The aim is the biaxial strain in the (110) plane that brings the mean nearest-neighbour distance of NaBr (rock salt) to 2.867 Å within 0.002 Å. The calculations use LDA in CP2K. Calculations are available only at -1.5, -1, -0.5 and 0 %.

We begin at -1 %, which gives 2.881 Å.
The value so far is too high. Since stretching a crystal usually moves its atoms apart, the next run used -1.5 %, which gave 2.866 Å.
The target of 2.867 Å is thus met within the tolerance, and the search stops here.